Here we search for one setting. What pressure brings the lattice parameter c of Ni3Sn2S2 (R-3m) to 13.2314 Å? We accept any result within 0.0100 Å. The runs use SIESTA with PBE. The available settings are 0, 2.5, 5 and 7.5 GPa. No values in between can be computed here.

The first run is at 0 GPa. It gives 13.3732 Å. Physics tells us that pressure usually shortens the lattice parameters. The value is too high, so we step to 2.5 GPa. The result is 13.2666 Å. The last step went the right way, but not far enough. So we go further, to 5 GPa. It gives 13.2086 Å. The search ends without a match. Settings 2.5 GPa and 5 GPa are neighbours, and the target of 13.2314 Å falls between their results. Neither result is close enough. The nearer one is 5 GPa, at 13.2086 Å. Drawing a straight line between them, we would expect the target at about 4.0 GPa.